A search through crystals of space group Pn-3m for a wanted value of formation energy

We look for a crystal with a formation energy of -1.2272 eV/atom, give or take 0.0500 eV/atom, among 10 crystals of space group Pn-3m. The calculations use PET-OMAD-S in UPET and are done for one candidate at a time.

The mean atomic mass is already known for every candidate, as listed below.

```
candidate  mean atomic mass (u)
Zn3Sb2                     87.9
Hg3As2                    150.3
Cd3P2                      79.8
Cu2S                       53.1
Na3LiTe2                   55.2
NaLi3S2                    18.0
Cd3Sb2                    116.2
Sn3Bi2                    154.8
Hg3Sb2                    169.1
Mg3Sb2                     63.3
```

Among crystals of space group Pn-3m, a higher mean atomic mass mostly goes with a higher formation energy, according to earlier results. This helps us choose the next candidate.

A calculation for Mg3Sb2 comes first and yields -0.2523 eV/atom. Too high. We therefore choose NaLi3S2, whose mean atomic mass is lower (18.0 u), and find -1.2207 eV/atom. The result fits the target of -1.2272 eV/atom, so this is the crystal we wanted. In all, the search took two runs.